At what strain along [11-20] under uniaxial stress does GaSe (R3m) have a minimum direct gap of 2.22 eV, within 0.01 eV? TASK runs in GPAW 26.7.0 are used to find out. All crystals were relaxed with HSE06+D3 first. Runs are possible only at 0, +0.5, +1 and +1.5 %.

Starting at 0 % yields 2.32 eV. Already at an end of the range, the first run gave a value that is too high. That leaves settings on one side only. Next is +0.5 %, which gives 2.28 eV. That step moved toward the target, not far enough. A run at +1 % yields 2.22 eV. Here the search ends, since the result is within the tolerance.